Target: a mean nearest-neighbour distance of 2.202 Å for Ba2TiSnO6 (P4/mmm), with a tolerance of 0.001 Å. We vary the biaxial strain in the (001) plane and calculate each case with MACE-MPA-0 in MACE 0.3.16. Only -1, 0, +1 and +2 % are possible settings for a run here.

The first run, at -1 %, gives 2.181 Å. We are too low at the moment. We know that stretching a crystal usually moves its atoms apart. That points to +1 %, which gives 2.195 Å.

Fit a straight line to the last two results and the target lands at roughly +2.0 %. At +2 %, the nearest setting, we get 2.203 Å. The result matches 2.202 Å within the tolerance, which ends the search after three runs.